Task: find the pressure at which MgH2 (rutile) has an effective hole mass of 0.897 mₑ (tolerance 0.004 mₑ). Calculations are run with PBE+D4 in VASP 6.6.1. Runs are possible only at the following settings: 0, 4, 8 and 16 GPa.

The first run is made at 8 GPa. Result: 0.946 mₑ. Result too high. A second setting, 0 GPa, is tested to fix the direction. It gives 0.982 mₑ. The last two runs, joined by a straight line, put the target near 18.9 GPa. At 16 GPa, the nearest available setting, 0.896 mₑ is obtained. This falls within the tolerance, so no further settings were tried.